This section looks for the biaxial strain in the (0001) plane that gives Li2HCl (R-3m) a minimum direct gap of 3.83 eV, within 0.01 eV. All runs use PBEsol in VASP. Calculations are available only at 0, +1, +2 and +3 %.

The first run is at 0 %. It gives 3.90 eV.

The first run used an extreme setting. Its value was too high. Only settings on one side remain. The next run uses +2 %. It gives 3.83 eV. This value is close enough to the target. The search is complete.